Finding the pressure that gives AlGa2InSb2As2 (Cm) a set density

Unnamed-code calculations with PBE guide the search. The target is a density of 5.091 g/cm³ for AlGa2InSb2As2 (Cm), within 0.020 g/cm³. We vary the pressure. We can run the calculation only at 0, 0.5, 1 and 2 GPa.

The search starts at 0 GPa, with a result of 4.951 g/cm³. Physics points the way here: pressure raises the density. With the value too low, we pick 0.5 GPa. The result is 5.000 g/cm³. The last two runs give a linear estimate of about 1.43 GPa. We choose 1 GPa, the closest setting, and find 5.047 g/cm³. One step more in the same direction: 2 GPa. The result is 5.138 g/cm³. Two neighbouring settings, 1 GPa and 2 GPa, enclose the target of 5.091 g/cm³. Still, both results miss the tolerance, and no setting lies between them. We take 1 GPa as the closest, at 5.047 g/cm³. The straight-line estimate for the target is about 1.48 GPa.

Here are all the runs in order.

```
pressure (GPa)  density (g/cm³)
0                         4.951
0.5                       5.000
1                         5.047
2                         5.138
```